### Finding the pressure that gives ZnPt (P4/mmm) a desired density

The question here is at which pressure the density of ZnPt (P4/mmm) reaches 15.391 g/cm³, within 0.030 g/cm³. Calculations with r2SCAN in GPAW are used to answer it. Calculations are available only at the following settings: 0, 2.5, 5 and 7.5 GPa.

A first calculation at 0 GPa yields 15.191 g/cm³.

The value so far is too low. Since pressure raises the density, the next setting to try is 5 GPa, which gives 15.572 g/cm³.

From a linear estimate based on the last two runs, the target should be reached near 2.6 GPa. The closest setting we can use is 2.5 GPa, and it yields 15.386 g/cm³.

This is within the tolerance, so 2.5 GPa, with 15.386 g/cm³, answers the question after three runs.